At what pressure does the lattice parameter a of BaS (rock salt) equal 6.323 Å to within 0.004 Å? This is determined by PBEsol calculations in VASP 6.6.1. Only the settings 0, 0.5, 1 and 1.5 GPa can be computed.

The first run, at 0 GPa, gives 6.331 Å. Present result: too high. Relevant relation: pressure usually shortens the lattice parameters. Next setting: 0.5 GPa. Result at 0.5 GPa: 6.309 Å. The target 6.323 Å is bracketed by the results for the adjacent settings 0 GPa and 0.5 GPa, and neither result is within the tolerance. Of the two, 0 GPa comes closer, at 6.331 Å. Interpolating linearly, the target would be reached near 0.18 GPa.